**Selection among crystals that contain silicon by minimum direct gap**

The aim is to identify, among 14 crystals that contain silicon, a crystal whose minimum direct gap is 1.7 eV within 0.2 eV. Candidates are calculated sequentially with PBE0@PBE, using GPAW 26.7.0. Geometries were taken from a prior relaxation with PBE.

The table below gives the known mean atomic mass of every candidate.

```
candidate                  mean atomic mass (u)
SiO2 (P6_3/mmc)                            20.0
GeSiO3 (cubic perovskite)                  29.7
HfSi2SnO8 (P2)                             40.1
SiGe (Pmm2)                                50.4
Hf5SiN8 (I-4)                              73.8
Si5GeN8 (R-3m)                             23.2
Si3Ge2C5 (Cm)                              29.0
ZnSiN2 (P3m1)                              30.4
Zr3Si3N8 (R3)                              33.6
Si7Ge (Pm)                                 33.7
Si2PbN4 (Pm)                               45.6
MgSiN2 (P3m1)                              20.1
Si2GeN4 (I-42d)                            26.4
Na2Si2O5 (P4/mmm)                          20.2
```

Earlier results for crystals that contain silicon show that those with a higher mean atomic mass mostly have a smaller minimum direct gap. This guides the choice of candidates.

The first candidate is Si5GeN8, with a calculated minimum direct gap of 4.3 eV.

With the value too high, the next choice is Si2PbN4, whose mean atomic mass of 45.6 u is higher. The calculation gives 2.6 eV.

As the result lies above the target, SiGe is chosen next for its higher mean atomic mass of 50.4 u. It yields 1.8 eV.

The value is within the tolerance of the target, so this is the crystal that was looked for, and three runs were needed.